This page follows a search among 11 oxygen vacancies for a defect formation energy of 4.899 eV, within 0.200 eV. Each candidate gets its own r2SCAN+D4 calculation in the unnamed plane-wave code. The table below lists the maximum shift of a host atom of each candidate from earlier calculations.

| candidate | crystal structure | defect | max. shift of a host atom (Å) |
|---|---|---|---|
| Ba6NO3F2 | C2/m | O vacancy (site 1 of 2), cell of 35 atoms | 0.115 |
| In4AsPO10 | P1 | O vacancy (site 6 of 10), cell of 31 atoms | 0.385 |
| MgZn3Cd2O6 | Cm | O vacancy (site 1 of 6), cell of 35 atoms | 0.335 |
| Ba2SiO4 | Pnma | O vacancy (site 1 of 3), cell of 27 atoms | 0.148 |
| Mg2Zn5O7 | R3m | O vacancy (site 6 of 7), cell of 41 atoms | 0.184 |
| InCu7O4 | C2/m | O vacancy (3-fold site), cell of 23 atoms | 0.531 |
| Ca3InO | Pm-3m | O vacancy, cell of 34 atoms | 0.128 |
| K2O | antifluorite | O vacancy, cell of 47 atoms | 0.209 |
| ZnO | zinc blende | O vacancy, cell of 31 atoms | 0.215 |
| Ba2BiSbCl2O4 | Amm2 | O vacancy, cell of 29 atoms | 0.199 |
| AlGa3O6 | R3 | O vacancy (site 1 of 2), cell of 39 atoms | 0.333 |

Among oxygen vacancies, a larger maximum shift of a host atom mostly goes with a lower defect formation energy, according to earlier results. This guides which candidate we try.

We start with the O vacancy in K2O, which gives 1.448 eV.

This is too low, so we move to a crystal with a smaller maximum shift of a host atom: the O vacancy in Ba6NO3F2, with 0.115 Å. It gives 6.494 eV.

From the last two points, a straight line gave about 0.145 Å for the maximum shift of a host atom at the target. The O vacancy in Ba2SiO4, with 0.148 Å, was nearest among those left and gave 6.249 eV.

This is too high, so we move to a crystal with a larger maximum shift of a host atom: the O vacancy in Ba2BiSbCl2O4, with 0.199 Å. It gives 4.144 eV.

A straight line through the last two results puts the target at a maximum shift of a host atom of about 0.181 Å. Of the crystals left, the O vacancy in Mg2Zn5O7 comes nearest, with 0.184 Å. It gives 4.793 eV.

That makes this crystal the one we want, and we stop here.